**The band gap of MoTeS (R3m) as a function of pressure, with a search for a target value**

The question is which pressure brings the band gap of MoTeS (R3m) to 0.660 eV within 0.010 eV. I calculate this with HSE06@PBE in GPAW. The geometries used here had been relaxed with PBE+D3(BJ) in advance. The available settings are 0, 1, 2 and 4 GPa, and I have no runs between them.

The run at 0 GPa comes first and gives 0.715 eV. At the extreme setting used first, the computed value is too high. The remaining settings lie on a single side, and 2 GPa is taken next. It gives 0.604 eV. From a straight line through the last two points, the target should lie at about 1.0 GPa. The closest setting I can use is 1 GPa, and it gives 0.656 eV. It meets the target of 0.660 eV within the tolerance, so I made no further runs.

Here is the complete set of runs, in the sequence in which I performed them.

| pressure (GPa) | band gap (eV) |
|---|---|
| 0 | 0.715 |
| 2 | 0.604 |
| 1 | 0.656 |